The question addressed here is what biaxial strain in the (001) plane gives AlAs (zinc blende) a minimum direct gap of 1.870 eV, allowing a deviation of 0.007 eV. It is answered by calculations with PBE in Elk. Calculations are available only at -3, -2, -1 and 0 %.

A first calculation at -3 % gives a value of 1.886 eV. With the first run at the outermost setting and its value too high, only settings on the opposite side are left to consider. The next run, at -2 %, gives 1.849 eV. The search ends without a setting that satisfies the tolerance. The target, 1.870 eV, falls between the results for the adjacent settings -3 % and -2 %. Of these, -3 % comes closest, giving 1.886 eV. Interpolating linearly, the target would be reached at approximately -2.6 %.